# Finding a crystal with a given Debye temperature among crystals of two elements

We have 9 crystals of two elements. We want one with a Debye temperature of 114.28 K, give or take 7.00 K. Each candidate is calculated separately with PET-OMat-S in UPET.

We already know the volume per atom for every candidate from earlier calculations. Here they are.

```
candidate           volume per atom (Å³)
Ir3Ru4 (R-3m)                       14.1
Cu3Au (Cu3Au type)                  13.4
ZrO2 (I4_1/amd)                     14.6
ZrHf (WC type)                      22.9
Co3Pd (Pmmm)                        12.1
YZn (CsCl type)                     22.9
Ni2Bi3 (P-3m1)                      23.1
FePd (WC type)                      13.9
TaAs (I4_1md)                       17.6
```

We can use earlier results for crystals of two elements. In these, a larger volume per atom usually comes with a lower Debye temperature. So the volume per atom helps us choose. Let us begin with FePd. Its Debye temperature is 345.87 K. This result is too high. So we pick a crystal with a larger volume per atom. We choose ZrHf, whose volume per atom is 22.9 Å³. It gives 259.20 K. The target is lower than this. We move to a crystal with a larger volume per atom. That is Ni2Bi3, at 23.1 Å³. The result is 111.68 K. This is the crystal we were looking for. The search stops here.